At what thickness of a film with (001) faces does the band gap of Ga2O3 (C2/m) reach 1.744 eV, to within 0.004 eV? This is answered with a series of r2SCAN calculations in the unnamed code. No intermediate settings are available, as runs are limited to 5.6, 11.3, 16.9 and 22.6 Å.

A first calculation at 11.3 Å returns 1.775 eV. The result exceeds the target. To establish the direction, a further run is made at 5.6 Å, returning 2.048 eV. The change was in the wrong direction, so we turn back and run at 22.6 Å, which yields 1.742 eV. The result is close enough to 1.744 eV, and the search stops here after three runs.

All runs from this workflow are summarised in the following table, in order of execution.

| thickness (Å) | band gap (eV) |
|---|---|
| 11.3 | 1.775 |
| 5.6 | 2.048 |
| 22.6 | 1.742 |